Using r2SCAN in the unnamed code, I look for the share of Sb replaced by As at which the lattice parameter c of GaInSb2 (R3m) equals 7.36 Å, within 0.02 Å. Runs are available at 0, 16.7, 66.7, 83.3 and 100 % and at no other setting.

My first run, at 66.7 %, gives 7.42 Å.

I am above the target and do not yet know in which direction to go. At 83.3 % I get 7.32 Å.

The target of 7.36 Å falls between the results of the neighbouring settings 66.7 % and 83.3 %, and neither lies within the tolerance. So I end without a match and note 83.3 % as the closest, with 7.32 Å. Drawing a straight line between the two results, I estimate about 77 %.